This brief looks among 9 crystals of space group P3m1 that contain carbon for one with a Debye temperature of 401.55 K, with a tolerance of 10.00 K. Runs use PET-MAD-S 1.6 in UPET, one candidate at a time. Each candidate's mean atomic mass is known in advance. The table gives it.

```
candidate,mean atomic mass (u)
Nb2VCN2,46.13
Ti3Al2WC2,50.68
TaNb2CN2,67.80
TaWC,125.60
ZrHfCN,73.93
Si5PbC6,34.97
ZrNbCN,52.54
Ge5PbC6,53.53
Sn5PbC6,72.73
```

For crystals of space group P3m1 that contain carbon, earlier results show mean atomic mass and Debye temperature mostly moving in opposite directions: a higher mean atomic mass usually means a lower Debye temperature. I pick candidates accordingly.

1. Starting with Ti3Al2WC2, I obtain 597.15 K.
2. Too high. I pick ZrHfCN, with a higher mean atomic mass of 73.93 u, and get 537.88 K.
3. That is too high, so I turn to a crystal with a higher mean atomic mass: TaWC, at 125.60 u. It gives 401.86 K.

That puts it within the tolerance of the target, so this is the crystal sought, found after three runs.